## Search among crystals that contain aluminium for a chosen shear modulus

The aim is to find, among 13 crystals that contain aluminium, a crystal whose shear modulus is 34 GPa to within 1 GPa. The shear modulus was computed with PET-OMat-S in UPET, one candidate at a time. From earlier calculations, the volume per atom of each candidate is known. We list these values here.

```
candidate,volume per atom (Å³)
Al3Ga4InSbAs7 (Pm),25.2
AlP (zinc blende),20.9
AlFe2Co3 (P-3m1),11.6
AlGaSbN (Pmc2_1),18.6
Al2Ga2P3Cl3 (C2),20.8
Al3In3As4P2 (Cm),25.4
LaEuAl8 (Cmmm),21.3
AlGa2AsP2 (I-4m2),21.8
AlAgTe2 (I-42d),31.5
AlIn4Sb5 (Cm),35.2
AlGa2P3 (Imm2),20.9
Al2BiP (R3m),26.6
Al6Sb4AsP (Pm),27.3
```

For crystals that contain aluminium, earlier results indicate that the shear modulus is mostly lower where the volume per atom is larger. The choice of candidates follows this trend.

Starting with AlIn4Sb5, we obtain a shear modulus of 19 GPa.

This is too low, so the next candidate should have a smaller volume per atom. We chose AlAgTe2, with a volume per atom of 31.5 Å³, which gives 16 GPa.

The result for AlAgTe2 moved away from the target, against the rule of thumb, so the volume per atom is not all that matters here. The search continues nonetheless. Since the result is too low, we moved to a smaller volume per atom and calculated Al2BiP (26.6 Å³), obtaining 27 GPa.

The result falls short of the target, which points to a crystal with a smaller volume per atom. For Al3In3As4P2, with 25.4 Å³, the value is 33 GPa.

With this result, the crystal is identified after four runs.